The task is to find the pressure that puts the change in volume per atom of BaSrCoNiO5 (Pmmm) at -4.4 %, with a tolerance of 0.2 %. We calculate with PBE, using VASP 6.6.1. The available settings are 2, 4, 6 and 8 GPa. There are no runs at any other setting.

The first run is at 8 GPa and gives -5.8 %. We started at one end of the settings and landed too low. So the search continues on the only side left, with 4 GPa, giving -3.1 %.

A straight line through the last two runs reaches the target at about 5.9 GPa. The nearest available setting is 6 GPa, which gives -4.5 %. That is within the tolerance, so the search stops here.